Locating the strain along [001] under uniaxial stress at which Ba2MnHgO4 (P4/mmm) attains a given mean nearest-neighbour distance

We sought the strain along [001] under uniaxial stress at which the mean nearest-neighbour distance of Ba2MnHgO4 (P4/mmm) reaches 2.307 Å to within 0.001 Å, using PET-OMat-S calculations in UPET. Runs are available at -0.8, 0, +0.8 and +1.6 % and at no other settings.

The search started at 0 %, where the value obtained was 2.301 Å. The current result was too low, and given that stretching a crystal usually moves its atoms apart, the appropriate next setting was +1.6 %. This run returned 2.310 Å. A linear estimate based on the last two runs places the target near +1.07 %. We therefore calculated at +0.8 %, the closest available setting, and obtained 2.305 Å. Although the target of 2.307 Å is bracketed by the results for +0.8 % and +1.6 %, two neighbouring settings, neither lies within the tolerance, so the search stops without a match. The closest result is 2.305 Å, obtained with +0.8 %. Interpolating linearly, the target would be reached at roughly +1.12 %.